Among 9 crystals of space group Pm-3m, which one has a volume per atom of 9.7 Å³, within 1.0 Å³? PBE calculations in VASP 6.6.1 are run for one candidate at a time. The mean atomic mass of each candidate is already known:

| candidate | mean atomic mass (u) |
|---|---|
| SiB6 | 13.3 |
| I | 126.9 |
| Al3TeO4 | 34.1 |
| WTe4 | 138.8 |
| LiSe6 | 68.7 |
| Be | 9.0 |
| Zn3Bi2 | 122.8 |
| Na4Y3N | 46.6 |
| Ba3B2 | 86.7 |

Earlier results for crystals of space group Pm-3m show that a higher mean atomic mass mostly goes with a larger volume per atom. This guides the choice.

1. The search starts with Zn3Bi2. The result is 30.2 Å³.
2. Above the target. A lower mean atomic mass is needed, so Na4Y3N comes next, with 46.6 u. Its result is 25.2 Å³.
3. This is too high. The next candidate is Be, whose mean atomic mass is lower, at 9.0 u. It gives 10.3 Å³.

This is the one that was looked for, with the target of 9.7 Å³ met.